At what pressure does the lattice parameter c of B2SbP (P-4m2) come to 4.803 Å, within 0.004 Å? Calculations with LDA in GPAW 26.7.0 provide the answer. Only a fixed set of settings could be run, namely 0, 2, 4, 6 and 8 GPa.

A first run at 0 GPa resulted in 4.869 Å. It is known that pressure usually shortens the lattice parameters. Because the current value was too high, this pointed to 4 GPa as the next setting, and the run there gave 4.825 Å.

A straight line through the last two runs reaches the target at about 6.0 GPa. The nearest available setting is 6 GPa, and it gave 4.805 Å. This meets the target: at 6 GPa, the value is 4.805 Å. The search took three runs.

All of the calculations discussed above are summarised in the following table in order of execution.

| pressure (GPa) | c (Å) |
|---|---|
| 0 | 4.869 |
| 4 | 4.825 |
| 6 | 4.805 |